Out of 13 crystals that contain niobium, I want one whose Debye temperature comes to 252.54 K within 10.00 K. The calculations use PBE in VASP 6.6.1, and I do them for one candidate at a time.

Earlier calculations give the volume per atom for each candidate, as follows.

\begin{tabular}{lr}
\hline
candidate & volume per atom (Å³) \\
\hline
NbW (Cmmm) & 16.935 \\
TaNb3N4 (Pmm2) & 10.727 \\
TaNbN2 (Imm2) & 10.937 \\
TaNbN2 (P-6m2) & 10.939 \\
Na2NbSbO6 (R3) & 13.511 \\
TaNb (CsCl type) & 18.202 \\
TaNbN2 (Amm2) & 10.741 \\
NbW3 (Fm-3m) & 16.526 \\
Na2NbSbO6 (Fm-3m) & 12.442 \\
Li2TaNbO6 (P4/m) & 11.574 \\
BaNbO3 (cubic perovskite) & 14.079 \\
NbW2Mo3 (Cmm2) & 16.254 \\
Li2NbPO6 (R3) & 9.849 \\
\hline
\end{tabular}

Earlier results for crystals that contain niobium show that those with a larger volume per atom mostly have a lower Debye temperature. This relation guides the choice among the candidates. The first candidate is TaNbN2 (P-6m2), with a Debye temperature of 663.38 K. The value lies above the target, which points to a larger volume per atom. The next candidate is TaNb, with 18.202 Å³, and it yields 255.17 K. The result meets the target value 252.54 K, so this is the crystal I was looking for.